This section finds the biaxial strain in the (0001) plane giving ZrHfSn2S8 (P3m1) a density of 4.684 g/cm³, within 0.008 g/cm³, using PBE+D3(BJ) calculations in VASP. Calculations are available only at -0.8, 0, +0.8 and +1.6 %.

A first calculation at 0 % gives 4.739 g/cm³. +1.6 % is chosen next. The value so far is too high, and stretching a crystal usually lowers its density. The run with +1.6 % gives 4.632 g/cm³. A linear estimate based on the last two runs gives +0.82 %. The closest available setting is +0.8 %. It yields 4.685 g/cm³. That lies within the tolerance, so no further runs are made.

The runs described above are listed below in the order in which they were made.

```
strain (%)  density (g/cm³)
0                     4.739
1.6                   4.632
0.8                   4.685
```